**Selecting one of the crystals that contain aluminium by its band gap**

The aim is to find, among 12 crystals that contain aluminium, a crystal whose band gap is 0.878 eV within 0.050 eV. Each candidate is calculated in turn with PBE+D3 in CP2K 2026.2. All crystal structures had previously been relaxed using PBE.

For all candidates, the mean atomic mass is known in advance, as listed below.

| candidate | structure | mean atomic mass (u) |
|---|---|---|
| Al2GaSb2As | P3m1 | 74 |
| AlGa3Bi2As2 | Cm | 100 |
| Al4B3P7 | Cm | 26 |
| AlGaInN3 | P3m1 | 42 |
| AlInBAs2P | C222_1 | 56 |
| AlGaIn2O6 | Cm | 42 |
| MgZnAl4O8 | F-43m | 23 |
| AlB2As3 | R32 | 46 |
| AlGa | R-3m | 48 |
| AlInS3 | R-3 | 48 |
| AlGa2SbAs2 | Cm | 73 |
| Al4Ga8C3 | C2 | 47 |

Earlier results are available for crystals that contain aluminium. They show that the band gap mostly falls as the mean atomic mass rises, so a higher mean atomic mass points to a smaller band gap. This guides the selection.

For AlB2As3, the first candidate, the band gap is 0.000 eV. The result is below the target. A lower mean atomic mass is chosen next: Al4B3P7, with 26 u, which gives 0.885 eV. This crystal meets the target within the tolerance. The search is complete.